For IClO (R-3), we look for the biaxial strain in the (11-20) plane that brings the volume per atom to 25.849 Å³, allowing a tolerance of 0.030 Å³. Each run is a PBEsol calculation in VASP. We are restricted here to a fixed set of settings, namely -0.8, 0, +0.8 and +1.6 %.

The first run, at 0 %, gives 25.368 Å³.

The result is too low. Physics helps with the next choice here: stretching a crystal usually gives it more volume. Following this, we move to +0.8 %, which gives 25.594 Å³.

By a linear estimate through the last two runs, the target lies near +1.70 %. The run at +1.6 %, the nearest available setting, gives 25.829 Å³.

With this, the target of 25.849 Å³ is met within the tolerance, and we stop.